### Screening crystals of four elements for a target mean nearest-neighbour distance

This page tracks a search through 12 crystals of four elements for a mean nearest-neighbour distance of 2.625 Å within 0.020 Å, with each candidate calculated separately in VASP at the PBEsol level. We already have the mean atomic mass for all candidates, and it is listed here.

```
candidate   structure  mean atomic mass (u)
Ba3Fe2SeO5     P4/mmm                    62
K2MnAgF6        Fm-3m                    35
TaWSiC            R3m                   101
InCuSn2P4         I-4                    67
La6InHgC2      P4/mmm                   117
Ba2ZrTiSe6      P-3m1                    89
Li4NiHg2Sn        R3m                    76
ScGaIn2N4         R3m                    50
TiSiSn2O8        Cmm2                    37
AuPdSiSb         P3m1                   113
AlGa3SbAs3        R3m                    73
Y2Tl2Te3S          Cm                   125
```

To pick candidates, we rely on what earlier results for crystals of four elements show: those with a higher mean atomic mass mostly also have a larger mean nearest-neighbour distance.

The search begins with InCuSn2P4, at 2.370 Å.

Because the result is too low, we choose Ba2ZrTiSe6 next, whose mean atomic mass of 89 u is higher. Its value is 2.763 Å.

The linear estimate from the last two results is a mean atomic mass of about 81 u, so we take Li4NiHg2Sn, whose mean atomic mass of 76 u is nearest among those left. It gives 2.630 Å.

This crystal meets the tolerance, and the search closes after three runs.